The task is to find which of 10 crystals that contain magnesium has a volume per atom of 20.513 Å³, within 0.800 Å³. The volume per atom is calculated for one candidate at a time with PBEsol in VASP. For each candidate, the mean atomic mass is known in advance. The values are as follows.

| candidate | mean atomic mass (u) |
|---|---|
| Mg2ScTa (Pmm2) | 68.63 |
| Mg5Cd3Te8 (P222) | 92.47 |
| Mg3ZnCd4Te5Se3 (Pm) | 91.43 |
| MgGa2SnN4 (Pm) | 42.31 |
| Li4Mg2SiGeO8 (Pm) | 19.07 |
| MgZnCd2As2I2 (Pm) | 89.77 |
| Mg4Ni3Ag (Cmmm) | 47.65 |
| MgFeO2 (R-3m) | 28.04 |
| MgNi2Te3 (P6_322) | 87.42 |
| Sr3MgSe4 (Pm-3m) | 75.38 |

Earlier results for crystals that contain magnesium show that those with a higher mean atomic mass mostly have a larger volume per atom. This guides the choice of candidates.

Li4Mg2SiGeO8 is calculated first. Its volume per atom is 10.476 Å³. Since the value falls short of the target, the search moves to a higher mean atomic mass and takes Mg4Ni3Ag (47.65 u). Its result is 14.647 Å³. A straight line through the last two results places the target at a mean atomic mass of about 87.84 u. Of the remaining candidates, MgNi2Te3 comes closest, at 87.42 u, and gives 20.138 Å³. This meets the target within the tolerance, and the crystal sought is thus identified.